Adjustment of the volume per atom of YNi2Si2 (I4/mmm) by variation of strain along [001] under uniaxial stress

Calculations with PBEsol in Quantum ESPRESSO were used to establish at which strain along [001] under uniaxial stress the volume per atom of YNi2Si2 (I4/mmm) comes to 14.599 Å³, with a tolerance of 0.008 Å³. No settings other than -2, -1, 0, +1 and +2 % are accessible in the calculations.

Starting at 0 % gave 14.544 Å³.

As the result is too low and stretching a crystal usually gives it more volume, the search was moved accordingly. With +1 %, 14.595 Å³ was obtained. This is within the tolerance of the target, and the search was ended after two runs.